Task: among 11 crystals of three elements, find one with a mean nearest-neighbour distance of 2.55 Å to within 0.03 Å. Candidates are calculated one after another with r2SCAN in VASP.

The mean atomic mass of each candidate is already known:

| candidate | structure | mean atomic mass (u) |
|---|---|---|
| Ta2NbAl9 | C2/m | 58.14 |
| Ge12SnC3 | Pm | 64.14 |
| TaNbN2 | P-6 | 75.47 |
| GaBSb2 | P-4m2 | 81.01 |
| In3B5As8 | Pm | 62.37 |
| ScAl3N4 | P3m1 | 22.74 |
| NiPd2Sn | P4/mmm | 97.56 |
| Pt4Bi3Sb5 | R3 | 168.00 |
| MgCd2O3 | P3m1 | 49.52 |
| Hf3Ti4N7 | R-3m | 58.93 |
| Si7SnC8 | Pm | 25.71 |

Earlier results for crystals of three elements show that those with a higher mean atomic mass mostly have a larger mean nearest-neighbour distance, which helps pick the next candidate. Starting with TaNbN2: 2.08 Å. That falls short. Trying a higher mean atomic mass with NiPd2Sn (97.56 u) gives 2.77 Å. Drawing a straight line through the two latest points suggests a mean atomic mass near 90.52 u. So next is GaBSb2 (81.01 u): 2.42 Å. Search closed after three runs without a hit. Going by the results so far and the rule we used to steer the search, the crystal we want should have a mean atomic mass between 81.01 u and 97.56 u, but none of the remaining candidates falls in that window. The closest was GaBSb2, at 2.42 Å.